Search among 11 crystals of space group I-4m2 that contain oxygen for a volume per atom of 12.2 Å³, within 0.3 Å³. Method: SevenNet-0 in SevenNet 0.13.0, one candidate per run. Candidates, with mean atomic mass as already known:

| candidate | mean atomic mass (u) |
|---|---|
| HfSi2SnO8 | 40.11 |
| ScTaSi2O8 | 34.17 |
| La2Ti3PdO10 | 42.99 |
| TaAlGe2O8 | 40.10 |
| Li2ScInO4 | 29.71 |
| TaAlSi2O8 | 32.67 |
| La2TeSO | 90.70 |
| TaVBi2O8 | 64.82 |
| ZrHfTi2O8 | 41.12 |
| YAgSO | 61.21 |
| HfVO4 | 48.90 |

The choice relies on earlier results for crystals of space group I-4m2 that contain oxygen: where the mean atomic mass is higher, the volume per atom is mostly larger.

ZrHfTi2O8 is calculated first: 12.6 Å³. A candidate with a lower mean atomic mass should bring the value down. The next one is TaAlGe2O8, whose mean atomic mass is 40.10 u, and it gives 10.8 Å³. The value is too low. HfSi2SnO8, with a higher mean atomic mass of 40.11 u, comes next and gives 11.1 Å³. The search ended without a match. The results so far and the search rule place the wanted mean atomic mass between 40.11 u and 41.12 u. No untried candidate falls in that range. The closest result was for ZrHfTi2O8, at 12.6 Å³.